Among 12 films that contain gallium, the crystal with an electron affinity of 3.48 eV, within 0.05 eV, was searched for by calculating candidates individually with LDA in CP2K. The geometries were taken from earlier relaxations performed with PBEsol.

The band gap of each candidate, as obtained in earlier calculations, appears in the table below.

```
candidate           crystal structure    film  band gap (eV)
GaIn2As2P(11-20)                 P3m1   8.3 Å            1.0
GaInP2(11-20)                     R3m   6.0 Å            0.4
GaCuSeS(010)                       Cc   3.8 Å            2.0
AlGa2SbAs2(100)                Pmn2_1   8.2 Å            0.9
Ga4SbAsP2(010)                     Cm   4.0 Å            1.5
AlGa4P2N3(11-20)                  R3m   3.4 Å            2.3
AlGa3As3P(11-20)                  R3m   9.9 Å            0.7
AlGa2As3(11-20)                  P3m1   6.0 Å            0.2
AlGa2In2As5(11-20)                R3m   4.1 Å            1.6
AlGaPN(11-20)                    P3m1   8.7 Å            0.7
GaSb(10-10)                  wurtzite  14.9 Å            0.4
ScGaO3(100)                      C2/m   6.3 Å            3.6
```

The selection relied on a trend seen in earlier results for films that contain gallium, in which a larger band gap usually accompanies a smaller electron affinity.

1. For the first candidate, GaSb(10-10), the calculation gave 4.20 eV.
2. Since the value was too high, GaCuSeS(010) was calculated next, its band gap of 2.0 eV being larger. The result was 3.84 eV.
3. Linear estimation from the two most recent results points to a band gap of about 3.6 eV. Among the remaining crystals, ScGaO3(100), with 3.6 eV, is closest and gave 3.46 eV.

This crystal thus satisfies the target of 3.48 eV and concludes the search.